**Finding the strain along [001] under uniaxial stress at which PdSn4 (Ccce) reaches a target volume per atom**

The question is at which strain along [001] under uniaxial stress the volume per atom of PdSn4 (Ccce) reaches 23.43 Å³, within 0.01 Å³. We answer it with PBEsol calculations in VASP 6.6.1. The settings we can actually compute are -1.5, -1, -0.5 and 0 %, and no others.

Run one, at 0 %: 23.56 Å³.

The value so far is too high. Since stretching a crystal usually gives it more volume, the next setting to try is -0.5 %, and it gives 23.51 Å³.

A straight line through the last two runs reaches the target at about -1.30 %. The nearest available setting is -1.5 %, and it gives 23.44 Å³.

That is within the tolerance, so the search stops here.